**What biaxial strain in its plane gives VReS4 (single layer) the band gap we want?**

At which biaxial strain in its plane does the band gap of VReS4 (single layer) reach 0.882 eV, give or take 0.030 eV? Calculations with r2SCAN in GPAW can answer that. Only -2, -1, 0, +1 and +2 % are available as settings for the runs.

A first calculation at 0 % yields 1.145 eV. It is too high so far, but one run alone cannot tell us which way to move. A second run at +1 % gives 0.967 eV. This is closer, but not there yet. The next run goes further, to +2 %, and gives 0.796 eV. No setting hits the target. The target of 0.882 eV lies between the results for +1 % and +2 %, two neighbouring settings, yet neither comes within the tolerance. The closest is +1 %, at 0.967 eV. A straight line between the two results would reach the target at about +1.5 %.